Matching a target lattice parameter a among crystals of space group Pbca

The question is which of the 9 crystals of space group Pbca reaches a lattice parameter a of 5.10 Å within 0.05 Å. Each candidate gets its own calculation with MACE-MPA-0 in MACE. Known beforehand is the mean atomic mass of every candidate:

| candidate | mean atomic mass (u) |
|---|---|
| ZrO2 | 41 |
| CdSb | 117 |
| GeO2 | 35 |
| NbO2 | 42 |
| In2O3 | 56 |
| TaO2 | 71 |
| SnO2 | 50 |
| ZnSb | 94 |
| CdAs | 94 |

Earlier results for crystals of space group Pbca show that a higher mean atomic mass mostly goes with a larger lattice parameter a. This guides the choice among the candidates.

The search starts with SnO2, whose lattice parameter a is 5.56 Å. That is too high. The next candidate has a lower mean atomic mass. It is GeO2, at 35 u, and it gives 5.07 Å. This crystal meets the target of 5.10 Å. The search stops here.